Adjusting the pressure to set the density of TaVCrC (P-3m1)

This section describes a search: at which pressure does the density of TaVCrC (P-3m1) come to 10.58 g/cm³, within 0.02 g/cm³? The calculations were done with LDA, using VASP. Keep in mind that calculations can be run only at 0, 3, 6 and 12 GPa, so the answer has to be one of these settings.

Our starting point is 0 GPa, which gives 10.45 g/cm³. The result so far is too low, and pressure raises the density. On that basis the search continues with 6 GPa, which returns 10.69 g/cm³.

A straight line through the last two runs reaches the target at about 3.3 GPa. The nearest available setting is 3 GPa, which gives 10.57 g/cm³. This is within the tolerance, so the search ends here.

The following table gathers the runs described so far, in the sequence in which they were made.

```
pressure (GPa)  density (g/cm³)
0                         10.45
6                         10.69
3                         10.57
```